The strain along [100] under uniaxial stress at which the transverse strain of W3MoSe8 (Pmm2) reaches −0.15 %, within 0.03 %, was determined by calculations with rev-vdW-DF2 in VASP 6.6.1. Runs can only be carried out at the following settings: -1.6, -0.8, +0.8 and +1.6 %.

A first run was made at −0.8 % and gave 0.15 %. It is known that a crystal that is stretched in one direction usually shrinks across it. With the current value too high, the search was therefore moved to +1.6 %, where −0.31 % was found. By a linear estimate through the last two runs, about +0.77 % would be needed. At +0.8 %, the nearest setting available, −0.15 % was obtained. This lies within the tolerance, and the search was stopped after three runs.